Among 10 crystals of space group C2/m, which has a minimum direct gap of 2.113 eV, within 0.100 eV? We calculate the minimum direct gap for one candidate after another with LDA in SIESTA. Structural relaxation was carried out separately, with r2SCAN, prior to these calculations.

The table lists the known mean atomic mass of every candidate.

```
candidate   mean atomic mass (u)
Pb4TeSeS2                  137.4
Ga4GeO8                     36.9
Bi4PIO4                    105.8
CsAg3S2                     86.8
Al4GeO8                     23.7
Sc2AlInN4                   36.0
SiC                         20.0
ZnH8Br2N4                   19.3
In2CoAg3O6                  59.0
Sr2TaInO6                   56.7
```

For crystals of space group C2/m, earlier results indicate that the minimum direct gap is mostly smaller where the mean atomic mass is higher. The choice of candidates follows this trend.

The first candidate is Al4GeO8. Its minimum direct gap comes out as 3.924 eV. This result is too high. A crystal with a higher mean atomic mass is tried next. That is In2CoAg3O6, with a mean atomic mass of 59.0 u. It gives 0.377 eV. Drawing a straight line through the last two points gives a target mean atomic mass of about 41.7 u. The candidate closest to this is Ga4GeO8, with 36.9 u. It yields 2.154 eV. Since this agrees with the target 2.113 eV, the crystal sought has been found.